We look for the biaxial strain in the (0001) plane at which the volume per atom of TiSiC2 (P3m1) reaches 11.51 Å³ within 0.03 Å³, and answer this with r2SCAN calculations in the unnamed code. The available settings are -1, 0, +1 and +2 %, and no others.

The first run, at 0 %, gives 11.69 Å³.

The current result is too high. It is known that stretching a crystal usually gives it more volume. The search accordingly steps to -1 %, where the value becomes 11.52 Å³.

This lies within the tolerance of the target, so the search ends.